Among 14 crystals that contain magnesium, we searched for one with a transverse speed of sound of 3.05 km/s, within 0.10 km/s, calculating one candidate at a time with SIESTA at the LDA level. The previously known mean atomic masses of the candidates are collected in the following table.

```json
[
  {"candidate": "MgHg2S3", "structure": "P3m1", "mean atomic mass (u)": 86.9},
  {"candidate": "Mg2SeS", "structure": "Cm", "mean atomic mass (u)": 39.9},
  {"candidate": "MgScS2I", "structure": "I-4m2", "mean atomic mass (u)": 52.1},
  {"candidate": "MgPbSeS", "structure": "R3m", "mean atomic mass (u)": 85.6},
  {"candidate": "MgZnSe2", "structure": "P-6m2", "mean atomic mass (u)": 61.9},
  {"candidate": "Ca2MgAsN", "structure": "P4/mmm", "mean atomic mass (u)": 38.7},
  {"candidate": "Mg3CuO4", "structure": "Pm-3m", "mean atomic mass (u)": 25.1},
  {"candidate": "Mg2TeS", "structure": "Cm", "mean atomic mass (u)": 52.1},
  {"candidate": "Mg2PBr", "structure": "R3m", "mean atomic mass (u)": 39.9},
  {"candidate": "Mg4HfSiO8", "structure": "F-43m", "mean atomic mass (u)": 30.8},
  {"candidate": "Mg2SiGeAs4", "structure": "I-4", "mean atomic mass (u)": 56.1},
  {"candidate": "Ca2MgSbN", "structure": "P4/mmm", "mean atomic mass (u)": 48.0},
  {"candidate": "MgHgS2", "structure": "P6_3mc", "mean atomic mass (u)": 72.3},
  {"candidate": "CaMgSe2", "structure": "P4/mmm", "mean atomic mass (u)": 55.6}
]
```

Since earlier results for crystals that contain magnesium show that a higher mean atomic mass mostly goes with a lower transverse speed of sound, the candidates are chosen with this in mind.

The first candidate is Ca2MgSbN, with a calculated transverse speed of sound of 3.89 km/s. Being too high, this led us to a candidate with a higher mean atomic mass, namely MgZnSe2 (61.9 u), for which the calculation gives 2.04 km/s. On a linear estimate from the two most recent results, the target corresponds to a mean atomic mass near 54.3 u. The closest remaining candidate is CaMgSe2, at 55.6 u. Its result is 3.08 km/s. This crystal is therefore the one that was looked for, and the search ends after three runs.